Searching crystals that contain titanium for a target maximum zone-centre phonon frequency without LO shift

Which of 11 crystals that contain titanium has a maximum zone-centre phonon frequency without LO shift of 429.0 cm⁻¹, within 20.0 cm⁻¹? Candidates are calculated one at a time with r2SCAN using the unnamed code.

The following values of the volume per atom were calculated earlier. There is one per candidate.

| candidate | structure | volume per atom (Å³) |
|---|---|---|
| TiMoC2 | P-6m2 | 11.9 |
| TiAl3 | Cu3Au type | 15.5 |
| TiTaGe2 | R-3m | 17.5 |
| Hf2TiC3 | I4/mmm | 11.8 |
| TiSi2 | Fddd | 14.0 |
| ZrTiVN3 | P3m1 | 10.0 |
| TiInO3 | cubic perovskite | 11.7 |
| BaCaTi2O6 | R3m | 12.3 |
| LuTiSi | P4/nmm | 19.4 |
| TiCu | R-3m | 14.2 |
| TiAlWMo | F-43m | 15.5 |

Candidates are chosen with one trend in mind. In earlier results for crystals that contain titanium, those with a larger volume per atom mostly show a lower maximum zone-centre phonon frequency without LO shift. The first crystal tried is TiInO3, with a maximum zone-centre phonon frequency without LO shift of 533.6 cm⁻¹. This lies above the target. Next is TiSi2, whose volume per atom is larger, at 14.0 Å³. Its result is 440.1 cm⁻¹. This crystal meets the target. No further candidates were checked.